## Required biaxial strain in the (001) plane for a given mean nearest-neighbour distance of AlNi3C (Pm-3m)

This memo records a search for the biaxial strain in the (001) plane at which AlNi3C (Pm-3m) reaches a mean nearest-neighbour distance of 2.0300 Å, give or take 0.0020 Å. All runs use MACE-MPA-0 in MACE. Runs are available only at -2.25, -1.5, -0.75 and 0 %.

The first run, at 0 %, gives 2.0395 Å. The value so far is too high. Since stretching a crystal usually moves its atoms apart, I moved to -1.5 %, which gave 2.0184 Å. From the last two runs, a linear estimate points to about -0.68 %, so I chose -0.75 % as the nearest available setting. It gives 2.0289 Å. That meets the target within tolerance. I ended the search after three runs.